### Finding the share of Ge replaced by Si that gives Co3NiGe2 (Pm) a chosen density

The aim is to find the share of Ge replaced by Si at which Co3NiGe2 (Pm) has a density of 9.00 g/cm³, within 0.08 g/cm³. Method: PBEsol in VASP. The search is limited to 0, 25, 50, 75 and 100 %, as runs at other settings are not possible.

At 50 % the result is 8.64 g/cm³. Too low. One point gives no direction, so the next run is at 0 %, with 9.42 g/cm³. By a straight line through the last two points, the target lies at about 27 %. 25 % is the nearest setting and gives 9.03 g/cm³. This is within the tolerance of the target, so the search ends.